Tuning the volume per atom of Al3InAs2P2 (R3m) through the pressure

Sought is the pressure at which Al3InAs2P2 (R3m) has a volume per atom of 22.9 Å³ (within 0.1 Å³). Calculations with PBE+D3 in SIESTA are used for this. Runs may be carried out at 0, 1, 2 and 4 GPa, and at no other settings.

First, 1 GPa is tried. This gives 23.2 Å³.

Because pressure lowers the volume per atom, a value that is too high indicates on which side the next setting should lie. The setting 4 GPa was taken and yielded 22.3 Å³.

About 2.0 GPa is obtained as a linear estimate from the last two runs. 2 GPa is the nearest setting available, and 22.9 Å³ is found there.

This result is accepted, as it falls within the tolerance of the target. The search required three runs.